**Tuning the density of GaAlAs2 (Cm) by strain along [100] under uniaxial stress**

Sought: the strain along [100] under uniaxial stress at which GaAlAs2 (Cm) has a density of 4.465 g/cm³, within 0.004 g/cm³. Calculated with PBEsol in VASP. The settings open to calculation are -1.5, -0.75, 0, +0.75 and +1.5 %, and no others.

The first run, at 0 %, gives 4.486 g/cm³.

The value so far is too high. Since stretching a crystal usually lowers its density, the next run uses +0.75 %, which gives 4.466 g/cm³.

This meets the target within the tolerance. The search ends after two runs.